## Adjusting pressure to reach a target volume per atom in BiFeO3 (R3c)

The aim is to find the pressure at which the volume per atom of BiFeO3 (R3c) reaches 12.118 Å³, within 0.030 Å³, using PBE calculations in Quantum ESPRESSO 7.5. Runs are possible only at the following settings: 0, 1.5, 3, 4.5 and 6 GPa.

A first run at 3 GPa comes out at 12.405 Å³. At present the value is too high. Physics tells us that pressure lowers the volume per atom, so 4.5 GPa comes next. Its result is 12.253 Å³.

Following a linear estimate from the last two results, the target lies near 5.8 GPa, so the next run is at 6 GPa. It gives 12.101 Å³. Here the result falls within the tolerance around the target 12.118 Å³, and the search ends.

Below, the runs described in this report are given in the order in which they were performed.

```
pressure (GPa)  volume per atom (Å³)
3                             12.405
4.5                           12.253
6                             12.101
```